## Adjusting thickness of a film with (0001) faces to reach a target electron affinity in MgTiO3 (R-3)

This search looks for the thickness of a film with (0001) faces that brings the electron affinity of MgTiO3 (R-3) to 2.230 eV within 0.002 eV. All runs use BLYP in VASP. As input, the calculations used structures previously relaxed with PBEsol. Runs are possible only at the following settings: 4.6, 9.2, 13.9 and 18.5 Å.

Starting at 4.6 Å, the calculation gives 1.409 eV.
Too low at the extreme setting means the remaining settings are all on one side. The next run uses 13.9 Å and returns 2.224 eV.
That step went the right way but not far enough, so the next run is at 18.5 Å. It gives 2.229 eV.
This meets the target: at 18.5 Å the value is 2.229 eV, after three runs.